The biaxial strain in the (010) plane at which the density of Ni4SiSn3 (Pm) reaches 8.18 g/cm³, within 0.01 g/cm³, was sought by calculations at the PBEsol level with CP2K. No runs can be carried out except at -1.5, 0, +1.5 and +3 %.

At +3 %, a value of 7.98 g/cm³ was obtained in the first run. A value that is too low has been obtained up to this point. Since stretching a crystal usually lowers its density, the setting +1.5 % is selected next, and the result is 8.05 g/cm³.

According to a straight line through the last two runs, the target lies at about −1.3 %. The closest setting available, −1.5 %, gave 8.19 g/cm³. The tolerance is met, and the search is concluded with three runs in total.